Calculations with PBEsol in GPAW 26.7.0 with local orbitals were used to find at which strain along a shortest lattice vector under uniaxial stress the minimum direct gap of As4Se3S3 (single layer) came to 2.134 eV, within 0.008 eV. Calculations could be carried out only at 0, +1, +2 and +4 %.

A first calculation at +2 % yielded 2.068 eV. The result fell short of the target, but one run alone did not indicate the direction. A second run at +4 % gave 2.135 eV. The target of 2.134 eV was thereby met within the tolerance, and the search ended after two runs.